Target for Al4Sb2AsP (Pmm2): a minimum direct gap of 0.540 eV, within 0.006 eV. I vary the pressure and calculate each setting with PBEsol in VASP. The settings available to me are 0, 2, 4 and 8 GPa, and no others.

Starting point: 0 GPa, giving 0.558 eV.

With the first run at an end of the range and its value too high, only settings on one side remain. I tried 2 GPa and got 0.541 eV. That is within the tolerance, so I stop here after two runs.